We search for the strain along [001] under uniaxial stress that brings the transverse strain of Mn3ZnF8 (P-42m) to 0.53 % ± 0.08 %. All runs use SevenNet-0 in SevenNet. The available settings are -2.4, -1.2, +1.2 and +2.4 %. No other settings can be run.

At −2.4 %, the first run gives 0.75 %.

The current result is too high. It is known that a crystal that is stretched in one direction usually shrinks across it. This points to −1.2 %, which gives 0.37 %.

The search ends without a match. The target of 0.53 % sits between the results for −2.4 % and −1.2 %. These settings are adjacent, and neither result is close enough. The best is −1.2 %, giving 0.37 %. Interpolating linearly gives an estimate of about −1.7 %.